Which of 10 crystals of space group P-42m has a maximum zone-centre phonon frequency without LO shift of 368.30 cm⁻¹, to within 20.00 cm⁻¹? We calculate the maximum zone-centre phonon frequency without LO shift with PBE in VASP, one candidate at a time.

We start from values of volume per atom that were already calculated for every candidate:

```
candidate,volume per atom (Å³)
In4SbAsP2,29.6
Ga4Sb2AsP,26.0
Al4SbAs2P,24.4
In4SbAs2P,30.5
Si14GePb,21.6
ScAlGa2N4,12.2
Si6GeSn,22.5
Al2GaInN4,12.1
Al4Sb2AsP,26.0
Sc2GaInN4,14.2
```

Among crystals of space group P-42m, a larger volume per atom has mostly gone together with a lower maximum zone-centre phonon frequency without LO shift in earlier results, and this guides our choice.

The search opens with ScAlGa2N4. Its maximum zone-centre phonon frequency without LO shift is 679.80 cm⁻¹. Since we are above the target, we choose a crystal with a larger volume per atom. Ga4Sb2AsP, at 26.0 Å³, gives 292.02 cm⁻¹. Joining the last two results by a straight line, we expect the target at a volume per atom near 23.3 Å³. The closest remaining candidate is Si6GeSn (22.5 Å³), which gives 457.59 cm⁻¹. By a straight-line estimate, we want a volume per atom of about 24.4 Å³. The remaining candidate closest to this is Al4SbAs2P, at 24.4 Å³, and it gives 383.09 cm⁻¹. That is close enough to the target of 368.30 cm⁻¹, so this crystal is our answer.